CdHgSeS (P3m1): density controlled by biaxial strain in the (0001) plane

At which biaxial strain in the (0001) plane does CdHgSeS (P3m1) attain a density of 6.82 g/cm³, to within 0.01 g/cm³? This was determined from LDA calculations performed with VASP 6.6.1. Calculations are available only at the following settings: -1, 0, +1 and +2 %.

The search started at 0 % with a result of 6.75 g/cm³. It is known that stretching a crystal usually lowers its density. As the value so far was too low, the search moved to -1 %, where the result was 6.82 g/cm³. This lies within the tolerance of the target value, and the search therefore stops here.